To find a degree of spin polarisation near the Fermi level of 35.76 %, within 2.00 %, among 16 crystals that contain nickel, we calculate the degree of spin polarisation near the Fermi level of single candidates in turn, with SCAN in VASP. Below is the mean nearest-neighbour distance of each candidate, taken from earlier calculations.

```json
[
  {"candidate": "NiCuRh", "structure": "I4mm", "mean nearest-neighbour distance (Å)": 2.4985},
  {"candidate": "Co2NiCu", "structure": "I4/mmm", "mean nearest-neighbour distance (Å)": 2.4112},
  {"candidate": "NiCu2Ag", "structure": "P-3m1", "mean nearest-neighbour distance (Å)": 2.5102},
  {"candidate": "FeNi", "structure": "P4/mmm", "mean nearest-neighbour distance (Å)": 2.4914},
  {"candidate": "V2NiPtSi2", "structure": "R3m", "mean nearest-neighbour distance (Å)": 2.3507},
  {"candidate": "V2CoNiSi2", "structure": "R3m", "mean nearest-neighbour distance (Å)": 2.3224},
  {"candidate": "CoNiCu", "structure": "I4mm", "mean nearest-neighbour distance (Å)": 2.4380},
  {"candidate": "Al2CoNi", "structure": "Heusler", "mean nearest-neighbour distance (Å)": 2.4675},
  {"candidate": "Fe2CoNi4Pt", "structure": "Pmmm", "mean nearest-neighbour distance (Å)": 2.4808},
  {"candidate": "NiPt", "structure": "P4/mmm", "mean nearest-neighbour distance (Å)": 2.6010},
  {"candidate": "Ni3Pt", "structure": "Cu3Au type", "mean nearest-neighbour distance (Å)": 2.5402},
  {"candidate": "Fe2CoNi4Pd", "structure": "Pmmm", "mean nearest-neighbour distance (Å)": 2.4742},
  {"candidate": "FeCo2Ni", "structure": "C2/m", "mean nearest-neighbour distance (Å)": 2.4151},
  {"candidate": "MnNi3", "structure": "Cu3Au type", "mean nearest-neighbour distance (Å)": 2.4967},
  {"candidate": "CoNi6Pt", "structure": "R-3m", "mean nearest-neighbour distance (Å)": 2.3843},
  {"candidate": "FeNi3", "structure": "Cu3Au type", "mean nearest-neighbour distance (Å)": 2.4731}
]
```

To choose the next candidate, we use a trend seen in earlier results for crystals that contain nickel: where the mean nearest-neighbour distance is larger, the degree of spin polarisation near the Fermi level is mostly lower.

First we calculate CoNi6Pt and find 68.77 %. The result is above the target. We therefore try MnNi3, with a larger mean nearest-neighbour distance of 2.4967 Å, and obtain 22.72 %. The last two results, joined by a straight line, reach the target at a mean nearest-neighbour distance of roughly 2.4649 Å. Al2CoNi, with 2.4675 Å, is the nearest candidate left, and its result is 36.94 %. This crystal meets the requirement, which completes the search.